Sought: the share of Ge replaced by Zn at which Ni3Ge (Cu3Au type) has a maximum atomic spin moment of 0.252 μB, within 0.010 μB. Calculated with PBEsol in VASP. The settings open to calculation are 25, 50, 75 and 100 %, and no others.

Starting at 75 % gives 0.355 μB.

The result lies above the target, and a single run gives no direction. The run at 50 % gives 0.252 μB.

This is within the tolerance. The search is complete after two runs.